Calculations with UPET at the PET-MAD-S 1.6 level are used to find the share of Pb replaced by Sn at which Pb2TeSe (P4/mmm) has a lattice parameter a of 4.4729 Å ± 0.0060 Å. Runs exist for 0, 25, 50, 75 and 100 % only. Other settings are not covered.

Run 1: 0 %, result 4.5107 Å.

After the first run, at a boundary setting, the value exceeded the target. The search continues on the one remaining side with 50 %, which yields 4.4730 Å.

This is within the tolerance, and the search ends.